**Selecting from crystals of space group P4/mmm that contain chlorine a crystal with a required band gap**

Out of 10 crystals of space group P4/mmm that contain chlorine, I looked for one with a band gap of 2.108 eV, within 0.200 eV. Each candidate was calculated in turn using LAK in VASP. The volume per atom of each candidate is already known from earlier calculations and is listed in the table below.

```
candidate	volume per atom (Å³)
Ag2BrCl	24.6
Na2BrCl	23.5
Na2ClF	17.3
Li2BrCl	18.9
K2PdCl4	28.7
CsCdBrCl2	31.5
Li2ClF	12.7
Rb2ClF	30.0
K2ICl	38.0
Rb2PdCl4	32.2
```

Earlier results for crystals of space group P4/mmm that contain chlorine show that those with a larger volume per atom mostly have a smaller band gap, and this was used to guide the choice of candidates.

I began with Na2ClF, which gives 6.188 eV.

The value is above the target, so the next candidate has a larger volume per atom. This is CsCdBrCl2 (31.5 Å³), which gives 2.344 eV.

The last two results give a linear estimate of about 32.4 Å³ for the volume per atom. Among those left, Rb2PdCl4 comes nearest at 32.2 Å³, and its result is 1.754 eV.

The search therefore ended without a match. On the basis of the results so far and the rule guiding the search, the crystal being sought should have a volume per atom between 31.5 Å³ and 32.2 Å³, yet none of the untried candidates falls within that range. The closest result was that of CsCdBrCl2, at 2.344 eV.